Selecting from crystals of space group Pmm2 that contain sulfur by maximum zone-centre phonon frequency without LO shift

Which of 10 crystals of space group Pmm2 that contain sulfur has a maximum zone-centre phonon frequency without LO shift of 295.09 cm⁻¹, within 10.00 cm⁻¹? The maximum zone-centre phonon frequency without LO shift is calculated with PBEsol in VASP, one candidate at a time. Earlier calculations give the mean nearest-neighbour distance of each candidate, as listed below.

```
candidate  mean nearest-neighbour distance (Å)
Zn4TeSeS2                                 2.40
YCuSO                                     2.16
ZrHfSO3                                   2.09
TlCuSeS                                   2.39
BeCd2HgS4                                 2.32
GaCuSeS                                   2.30
AlCuSeS                                   2.30
InCuSeS                                   2.37
Hg4SeS3                                   2.56
ZnHgTeS                                   2.49
```

For crystals of space group Pmm2 that contain sulfur, earlier results show that the maximum zone-centre phonon frequency without LO shift is mostly lower when the mean nearest-neighbour distance is larger, so the next candidate is chosen with that in mind. The first calculation, for ZnHgTeS, gives 241.14 cm⁻¹. Too low, so the search moves to a smaller mean nearest-neighbour distance. Zn4TeSeS2, at 2.40 Å, gives 301.66 cm⁻¹. It is therefore the crystal that was sought, and no further candidates need checking.